To see at which strain along [100] under uniaxial stress Nb2Mo3 (C2/m) attains a volume per atom of 16.133 Å³, within 0.007 Å³, we run a sequence of calculations with PBEsol in the unnamed plane-wave code. The calculations are limited to a fixed set of settings, namely -1, 0, +1 and +2 %, and no values in between are available.

The first run, at 0 %, gives 16.085 Å³. The value so far is too low. Since stretching a crystal usually gives it more volume, the next setting should lie on the side this indicates, and so we take +2 %, which gives 16.177 Å³. The straight line through the two most recent results crosses the target close to +1.0 %. So we run at +1 %, the nearest setting, and get 16.132 Å³. This is within the tolerance, and the search is complete after three runs.